Question: at which share of S replaced by Te does the volume per atom of Zn6SeS5 (P-4m2) reach 26.6 Å³, within 0.4 Å³? We answer it with calculations using LDA in CP2K 2026.2. The available settings are 0, 40, 60, 80 and 100 %. There are no runs at any other setting.

The first calculation, at 60 %, yields 23.4 Å³.

Too low, and one run alone gives no direction. At 100 % the result is 26.4 Å³. Inside the tolerance. The search finishes after two runs.